Locating a crystal with a set formation energy among crystals that contain tungsten

Of 14 crystals that contain tungsten, which reaches a formation energy of -0.6156 eV/atom, within 0.1000 eV/atom? Calculations with PBEsol in SIESTA 5.4.2 answer this, one candidate at a time. Earlier calculations provide the mean nearest-neighbour distance listed below for each candidate.

```
candidate  structure  mean nearest-neighbour distance (Å)
Ba2NiWSe6      Fm-3m                               2.6624
TaWN2           P3m1                               1.9696
Ta3WN2          Imm2                               2.1425
HfWO5         Pmn2_1                               1.8910
Cd2WC2          Imm2                               2.1570
TaWSi2          R-3m                               2.5074
AuW3           Fm-3m                               2.7606
ZnWO4           P2/c                               1.8810
TaWO4        P-42_1m                               1.9914
NbWMo2       Heusler                               2.7464
Al2WMoN4        P3m1                               1.9047
Ca2ZnWO6        I4/m                               2.0290
Ni6WMo         P-6m2                               2.5107
TaWN            R-3m                               2.1641
```

The choice is guided by earlier results for crystals that contain tungsten: a larger mean nearest-neighbour distance usually comes with a higher formation energy.

For ZnWO4, the first candidate, the formation energy is -2.0739 eV/atom. The value lies below the target, so TaWN is chosen for its larger mean nearest-neighbour distance, 2.1641 Å. It yields -0.6708 eV/atom. The result is within the tolerance. This crystal is the one sought, found after two runs.